In this exercise we look for the pressure at which KLuS2 (R-3m) has a volume per atom of 24.24 Å³, within 0.04 Å³. The calculations are done with r2SCAN in VASP. We are restricted to the settings 0, 0.5, 1 and 2 GPa, and no other runs can be performed.

We begin at 0 GPa and obtain 24.74 Å³.

So far the value is too high. Since pressure lowers the volume per atom, the next setting should lie on the side that corrects this, and we therefore try 1 GPa, which gives 24.26 Å³.

That is close enough to 24.24 Å³ to meet the tolerance, and the search is therefore finished.